Progress report: searching crystals that contain chlorine for a chosen minimum optical phonon frequency

Using r2SCAN+D3(BJ) in VASP, we calculate the minimum optical phonon frequency of 8 crystals that contain chlorine one at a time until we find one at 41.23 cm⁻¹, within 2.00 cm⁻¹. Earlier calculations already give the volume per atom for every candidate. These values are collected here.

| candidate | structure | volume per atom (Å³) |
|---|---|---|
| Hg2ICl | I4mm | 32.00 |
| BeCl2 | Ibam | 21.61 |
| La2SeCl2F2 | R-3m | 22.46 |
| BiTeCl | P6_3mc | 33.06 |
| HgCl | I4/mmm | 27.24 |
| CdCl2 | R-3m | 24.68 |
| SiCl3 | C2/m | 28.26 |
| Mg2AsCl | P3m1 | 22.50 |

A useful guide comes from earlier results for crystals that contain chlorine: where the volume per atom is larger, the minimum optical phonon frequency is mostly lower.

1. Our first calculation was for BiTeCl. Its minimum optical phonon frequency is 19.71 cm⁻¹.
2. The result is below the target, which points to a crystal with a smaller volume per atom. Next is Hg2ICl (32.00 Å³), giving 33.04 cm⁻¹.
3. Since the value is too low, we picked HgCl, which has a smaller volume per atom of 27.24 Å³. The result is 40.57 cm⁻¹.

The result lies close enough to 41.23 cm⁻¹, which makes this crystal the one we wanted. The search ended after three runs.